We wish to know the biaxial strain in the (0001) plane at which the effective hole mass of SiC (P6_3mc) comes to 0.615 mₑ, give or take 0.001 mₑ. Calculations with PBE, carried out in VASP, will settle the question. The calculations can be carried out only at the following settings: 0, +0.5, +1 and +1.5 %.

The first run, at +1.5 %, gives 0.509 mₑ.

With the first run made at a limit of the range and its value too low, settings on only one side are left for consideration. +1 % is selected next. The result is 0.611 mₑ.

Not far enough yet, although the direction is right. A run further on, at +0.5 %, returns 0.612 mₑ.

The direction was correct but the distance too small, so 0 % comes next, giving 0.615 mₑ.

This is within the tolerance, so the search stops here.